For 9 crystals that contain yttrium, the aim is to find one with a maximum zone-centre phonon frequency without LO shift of 707.7 cm⁻¹ (tolerance 20.0 cm⁻¹). The maximum zone-centre phonon frequency without LO shift was obtained one candidate at a time, using SevenNet-0 in SevenNet.

For each candidate, volume per atom is already known from earlier calculations and is listed here:

| candidate | volume per atom (Å³) |
|---|---|
| YAl7N8 (Cmmm) | 9.27 |
| YScAlN3 (I4mm) | 11.96 |
| La5YO9 (P3m1) | 16.17 |
| YSc2N3 (P-3m1) | 12.63 |
| YN (rock salt) | 14.89 |
| YTaPt2 (Amm2) | 19.29 |
| LaYCr2O6 (P4/mmm) | 11.75 |
| YSc2InO6 (R32) | 12.84 |
| YP (rock salt) | 22.90 |

The choice was guided by a trend seen in earlier results for crystals that contain yttrium: a larger volume per atom mostly comes with a lower maximum zone-centre phonon frequency without LO shift.

YSc2InO6 was calculated first and gives 633.8 cm⁻¹. As the result is below the target, YScAlN3 was chosen next for its smaller volume per atom (11.96 Å³). This gives 708.0 cm⁻¹. The target is met by YScAlN3, which gives 708.0 cm⁻¹. In total, two runs were needed.